For InCuI4 (C2/m), which pressure brings the lattice parameter b to 4.10 Å, within 0.02 Å? We calculate it with r2SCAN+D3(BJ), using GPAW. The available runs are at 0, 2, 4 and 8 GPa only.

The first calculation is at 0 GPa, and it gives 4.15 Å. We are too high at the moment. We know that pressure usually shortens the lattice parameters. That points to 4 GPa, which gives 4.01 Å. A linear estimate through the last two runs points to about 1.4 GPa. We run the nearest setting, 2 GPa, and obtain 4.07 Å. So the search ends without a match. 0 GPa and 2 GPa are adjacent settings that bracket 4.10 Å, but neither is close enough. Of the two, 2 GPa is closer, giving 4.07 Å. A linear estimate puts the crossing at about 1.3 GPa.